### Finding the pressure that gives TiNiSi2Ge2 (C2) its target volume per atom

At which pressure does the volume per atom of TiNiSi2Ge2 (C2) hit 13.269 Å³, within 0.080 Å³? We find out by running r2SCAN calculations in GPAW. The settings available for runs are 0, 5, 10 and 20 GPa, and only those.

Starting point: 5 GPa, which gives 13.736 Å³. So far the result is too high. We know that pressure lowers the volume per atom, so that points to 10 GPa as the next setting. It gives 13.308 Å³. Good enough: it is inside the tolerance band around 13.269 Å³, so no further runs are needed.